# Controlling the band gap of BaO2 (I4/mmm) by strain along [001] under uniaxial stress

At what strain along [001] under uniaxial stress does the band gap of BaO2 (I4/mmm) reach 1.96 eV within 0.01 eV? Runs with WC in Quantum ESPRESSO 7.5 settle this. Geometries come from a separate, earlier relaxation with HSE06. Calculations are available only at -3, -2, -1 and 0 %, so the answer must be chosen from these settings.

The search begins at -1 % with a value of 2.04 eV. The value is above the target. As a single point gives no direction, the next run is at -2 %, which yields 2.00 eV.

From a linear estimate based on the last two runs, the target should lie near -3.0 %. The run at -3 %, the nearest available setting, gives 1.96 eV. With this result inside the tolerance, the search stops.

All runs discussed so far are collected in the following table in chronological order.

```
strain (%),band gap (eV)
-1,2.04
-2,2.00
-3,1.96
```